We look for the biaxial strain in the (110) plane that brings the density of Sn (diamond) to 5.452 g/cm³ within 0.008 g/cm³, using r2SCAN in VASP 6.6.1. Only 0, +0.75, +1.5 and +2.25 % are available as settings for the runs.

We start at 0 % and obtain 5.565 g/cm³.

The current result is too high. We use the fact that stretching a crystal usually lowers its density and choose +1.5 % as the next setting. This run gives 5.452 g/cm³. The search ends at +1.5 %, where the value of 5.452 g/cm³ meets the target, after two runs.